To find the biaxial strain in the (110) plane that brings the mean nearest-neighbour distance of ZrHfSi2O8 (I-4m2) to 1.718 Å (within 0.001 Å), I ran a series of MACE-MPA-0 calculations with MACE. You can't pick an arbitrary value here. Runs are possible only at -2, -1, 0, +1 and +2 %.

A first calculation at +2 % comes out at 1.734 Å.
At this point the result is too high. The physics helps here: stretching a crystal usually moves its atoms apart. So 0 % is the sensible next step, and it returns 1.725 Å.
A linear estimate from the last two runs says about -1.6 %. So the next run is at -2 %, the nearest available, giving 1.718 Å.
That meets the target within the tolerance, and the search ends here.